We determine the biaxial strain in the (10-10) plane at which the density of Cd2Hg2SeS3 (P3m1) reaches 6.10 g/cm³ within 0.01 g/cm³, using PBE calculations in VASP. Calculations are available only at the following settings: -2, -1, 0, +1 and +2 %.

An initial run at -2 % gives 6.16 g/cm³.

The result so far is too high. Given that stretching a crystal usually lowers its density, -1 % is chosen next and yields 6.10 g/cm³. This meets the target of 6.10 g/cm³ within tolerance, and the search stops.